# Volume per atom of AlIn3O6 (R3) as a function of biaxial strain in the (10-10) plane

This entry tracks a search over biaxial strain in the (10-10) plane for AlIn3O6 (R3). The target is a volume per atom of 11.319 Å³ within 0.020 Å³, and each run uses PET-OMAD-S in UPET 0.3.1. Of all possible settings, only -3, -2, -1 and 0 % can be used in a run.

A first run is made at 0 % and gives 11.570 Å³.
Because stretching a crystal usually gives it more volume, a value that is too high means stepping toward −2 %. Result: 11.308 Å³.
Close enough to 11.319 Å³. Done after two runs.